### Finding the biaxial strain in the (0001) plane that gives TiSe2 (CdI2 type) a chosen minimum optical phonon frequency

Using r2SCAN+D3(BJ) in VASP 6.6.1, we look for the biaxial strain in the (0001) plane that brings the minimum optical phonon frequency of TiSe2 (CdI2 type) to 141.0 cm⁻¹, within 1.0 cm⁻¹. Keep in mind that the settings are fixed in advance. Only -2, -1, 0, +1 and +2 % can be used.

A first calculation at -2 % yields 146.2 cm⁻¹. The first run was made at an extreme setting, and the result was above the target. This leaves settings on one side only. We therefore try -1 % next and obtain 146.0 cm⁻¹. We are closer now, but not yet there. Going further in the same direction, to +1 %, yields 140.9 cm⁻¹. This meets the tolerance, and the search finishes. Between the runs, an interpolation gives about +0.96 % as the point where the value equals 141.0 cm⁻¹ exactly.